## Screening crystals of three elements for a target density

We search 14 crystals of three elements for a crystal with a density of 15.0 g/cm³, accepting deviations up to 0.3 g/cm³. Each candidate is calculated separately with LDA in GPAW 26.7.0.

For every candidate the mean atomic mass is known in advance, and it is given in the table below.

\begin{tabular}{lrr}
\hline
candidate & structure & mean atomic mass (u) \\
\hline
TaBiC2 & P6\_3mc & 103.49 \\
MnPtSb & half-Heusler & 123.93 \\
Ba2ZrO4 & I4/mmm & 61.41 \\
HfMoP2 & P-3m1 & 84.10 \\
Zn2CdS3 & Imm2 & 56.56 \\
Al3Cu2Ir & P4/mmm & 66.71 \\
PdPtS2 & I4\_122 & 91.41 \\
Ta6AlAg & Pm-3 & 152.57 \\
WMoSi4 & P4/mmm & 65.36 \\
HfTiO4 & I-4m2 & 48.39 \\
TiSnS4 & P-3m1 & 49.14 \\
Mg2TiO4 & spinel & 22.92 \\
Cd4Se3S & Cm & 89.83 \\
Na3PSe4 & I-43m & 51.98 \\
\hline
\end{tabular}

In earlier results for crystals of three elements, those with a higher mean atomic mass have mostly shown a higher density too, and the selection of candidates relies on this. For Mg2TiO4, with which the search opens, the result is 3.7 g/cm³. To raise the value toward the target, a crystal with a higher mean atomic mass is chosen next: MnPtSb, at 123.93 u, which gives 11.0 g/cm³. The result is below the target, so we continue with Ta6AlAg, a candidate with a higher mean atomic mass (152.57 u), and obtain 15.1 g/cm³. With 15.1 g/cm³, Ta6AlAg satisfies the target of 15.0 g/cm³, and the search ends after three runs.